We determine the share of Ga replaced by Al at which the density of Ga3InAs3P (Pm) reaches 4.18 g/cm³ within 0.08 g/cm³, using PBEsol calculations in Quantum ESPRESSO. The accessible settings are limited to 0, 33.3, 66.7 and 100 %.

We start at 33.3 % and obtain 4.78 g/cm³. Above target after one run, the search continues at 66.7 %, with a result of 4.39 g/cm³. From a straight line through the two latest results, the target lies near 85 %. We use 100 %, the closest setting, and obtain 4.00 g/cm³. Between the adjacent settings 66.7 % and 100 %, the results enclose the target of 4.18 g/cm³. Neither lies within the tolerance, however. The best available setting is 100 %, giving 4.00 g/cm³. A linear estimate puts the target at roughly 85 %.